Si3Ge3N8 (C2): adjusting biaxial strain in the (100) plane to reach a wanted volume per atom

At what biaxial strain in the (100) plane does the volume per atom of Si3Ge3N8 (C2) come to 10.219 Å³, within 0.010 Å³? Calculations with MACE-MPA-0+D3(BJ) in MACE will settle this. The calculations are limited to a fixed set of settings, namely -3, -2, -1 and 0 %, and no values in between are available.

A first run at 0 % yields 10.525 Å³. The value so far is too high. Since stretching a crystal usually gives it more volume, the next setting should lie on the side this indicates, and so we take -2 %, which gives 10.326 Å³. A straight line through the last two runs reaches the target at about -3.1 %. The nearest available setting is -3 %, and it gives 10.226 Å³. With this the target of 10.219 Å³ is reached within the tolerance, and the search ends after three runs.